# Target density: a search through crystals of space group P-3m1 that contain chlorine

Among 9 crystals of space group P-3m1 that contain chlorine, one with a density of 5.34 g/cm³ is sought. The tolerance is 0.10 g/cm³. Calculations use r2SCAN in the unnamed code and cover one candidate per run.

The table lists the known mean atomic mass of each candidate.

\begin{tabular}{lr}
\hline
candidate & mean atomic mass (u) \\
\hline
Ag3Br2Cl & 86 \\
Cu2AuCl3 & 72 \\
Li2AuCl3 & 53 \\
Cs3SrPb2Cl9 & 81 \\
Cs3Sr2PbCl9 & 73 \\
In2AuCl3 & 89 \\
K3I2Cl & 68 \\
Cs2CoNiCl6 & 60 \\
Li2BrCl & 32 \\
\hline
\end{tabular}

The choice of candidates relies on earlier results for crystals of space group P-3m1 that contain chlorine. There, the density mostly rises with the mean atomic mass. Those with a higher mean atomic mass mostly have a higher density. The search starts with Li2BrCl. The calculated density is 2.88 g/cm³. The result falls short. The search moves to a higher mean atomic mass. The candidate is Cs2CoNiCl6, at 60 u. The result is 3.67 g/cm³. Too low. The next pick is Cs3SrPb2Cl9, whose mean atomic mass is higher, at 81 u. It gives 3.69 g/cm³. The last result is too low. A crystal with a higher mean atomic mass is next. This is In2AuCl3, with a mean atomic mass of 89 u. It gives 5.31 g/cm³. This is the crystal looked for. The search concludes.